At which biaxial strain in the (100) plane does the density of SnO2 (rutile) reach 6.996 g/cm³, within 0.006 g/cm³? I answer this with HSE06 calculations in VASP 6.6.1. I can only run the calculations at -2.25, -1.5, -0.75 and 0 %, so the answer must be picked from these settings.

Starting at -0.75 %, I obtain 6.959 g/cm³. The value so far is too low. Since stretching a crystal usually lowers its density, I know which side to search on, and I try -1.5 % next. It gives 6.998 g/cm³. Close enough: the search finishes here, after two runs in total.